**Finding the pressure at which HgRuP2 (R3m) reaches a wanted lattice parameter c**

For HgRuP2 (R3m), we ask which pressure gives a lattice parameter c of 19.353 Å, with a tolerance of 0.020 Å, and answer it with r2SCAN runs in VASP. Runs can be performed at 0, 1.5, 3 and 6 GPa, but not at any intermediate setting.

At 0 GPa, the first result is 19.465 Å. Because pressure usually shortens the lattice parameters, a value that is too high points toward 3 GPa. That run gives 19.265 Å. A straight line through the last two runs reaches the target at about 1.7 GPa. The nearest available setting, 1.5 GPa, gives 19.363 Å. This matches the target of 19.353 Å within the tolerance, so the search ends.

Here is the full list of runs, in the same order as they were made.

| pressure (GPa) | c (Å) |
|---|---|
| 0 | 19.465 |
| 3 | 19.265 |
| 1.5 | 19.363 |